# Determination of the biaxial strain in the (0001) plane at which Si4SnC5 (P3m1) attains a specified band gap

The aim is a band gap of 1.80 eV (tolerance 0.01 eV) for Si4SnC5 (P3m1), to be reached by adjusting the biaxial strain in the (0001) plane. All runs are carried out with GPAW at the HSE06@PBE level. Structural relaxation was carried out in advance with PBEsol. No settings other than -0.75, 0, +0.75 and +1.5 % are available for runs.

The search is begun at 0 %, where 1.72 eV is found. Too low a value is obtained, and with one run alone the direction cannot be judged. A second run at +0.75 % gives 1.80 eV. With this result inside the tolerance, the search is complete after two runs.